### Thickness of a film with (11-20) faces as a route to a target ionisation energy in Ga2AsP (R3m)

Calculations with r2SCAN in the unnamed code serve to find the thickness of a film with (11-20) faces that brings the ionisation energy of Ga2AsP (R3m) to 5.345 eV, to within 0.004 eV. Calculations are available only at 5.9, 7.8, 9.8 and 11.8 Å, so the answer must be chosen from these settings.

Starting at 7.8 Å gives 5.403 eV. The result lies above the target, but one run cannot tell which way the setting should move. A run at 5.9 Å gives 5.440 eV. That step moved away from the target. The search therefore turns to the other side, at 9.8 Å, and obtains 5.346 eV. This meets the target of 5.345 eV within the tolerance, and no further runs are needed.